Crystals that contain bismuth selected by shear modulus

This section identifies which of 10 crystals that contain bismuth has a shear modulus of 14 GPa, within 2 GPa. The shear modulus is calculated for one candidate at a time with SevenNet-0 in SevenNet 0.13.0. Earlier calculations give the formation energy of each candidate, as listed in the following table.

```
candidate   structure  formation energy (eV/atom)
InBi2          P6/mmm                        0.01
AlB2BiO6           C2                       -2.35
Ca4BiSbO         Cmcm                       -1.59
ZnCdSi2Bi4        I-4                        0.31
AlIn2Bi3         P3m1                        0.04
AuBi2        fluorite                       -0.06
LaGa2BiO6      P4/mmm                       -1.99
In2Pd3Bi2        C2/m                       -0.39
GaBi3O6            R3                       -1.34
Sn2BiSbO7        Imma                       -1.47
```

Earlier calculations on crystals that contain bismuth indicate that formation energy and shear modulus mostly move in opposite directions: a higher formation energy usually accompanies a lower shear modulus. The candidates are chosen accordingly.

The initial calculation, for ZnCdSi2Bi4, yields 6 GPa. As the result falls short of the target, the next candidate has a lower formation energy. This is InBi2, at 0.01 eV/atom, which gives 3 GPa. The result for InBi2 moved away from the target, contrary to the rule of thumb, so the formation energy does not determine the outcome alone. The search continues. A result below the target calls for a crystal with a lower formation energy. The next candidate, In2Pd3Bi2 (-0.39 eV/atom), gives 15 GPa. This crystal thus meets the target of 14 GPa within the tolerance and ends the search after three runs.